### Band gap of SnO2 (rutile) as a function of strain along [001] under uniaxial stress

Below, the strain along [001] under uniaxial stress is varied for SnO2 (rutile) until its band gap lies within 0.010 eV of 2.231 eV. The calculations were done in GPAW 26.7.0 with HSE06@PBE. All crystal structures were first relaxed with PBE, and the calculations were then done on those structures. Results can be looked up for the settings -1.5, -0.75, 0, +0.75 and +1.5 %, but not for any intermediate setting.

At -0.75 %, the first run gives 2.400 eV. This value is too high. With only one run we cannot tell in which direction to move, so we try +0.75 % next and get 2.288 eV. A linear estimate from the last two runs puts the target near +1.51 %. We use the closest available setting, +1.5 %, and get 2.234 eV. This meets the target within the tolerance. In total the search took three runs.